# Finding the right strain along [0001] under uniaxial stress for a target maximum zone-centre phonon frequency without LO shift of NiSb (NiAs type)

The question here: at what strain along [0001] under uniaxial stress does the maximum zone-centre phonon frequency without LO shift of NiSb (NiAs type) reach 236 cm⁻¹, within 3 cm⁻¹? We answer it with PBEsol calculations in the unnamed plane-wave code. Keep in mind that the runs are limited to -3, -1.5, 0, +1.5 and +3 %.

Our first calculation is at 0 %, and it gives 266 cm⁻¹.

The value is too high, and one run alone does not show the direction, so we add a run at +3 %. Result: 234 cm⁻¹.

This is within the tolerance, and no further runs are needed.